It was to be found at which pressure the lattice parameter c of Si3SnO8 (C2/m) comes to 4.3377 Å, within 0.0020 Å. For this, calculations were run with WC in SIESTA. Only 0, 3, 6 and 9 GPa are available as settings for these runs.

First, a run at 0 GPa was made, giving 4.3714 Å.

So far the value is too high. The next setting, 6 GPa, was picked on the side indicated by the fact that pressure usually shortens the lattice parameters, and it gave 4.3385 Å. With this result the target of 4.3377 Å is reached within the tolerance, and the search was ended after two runs.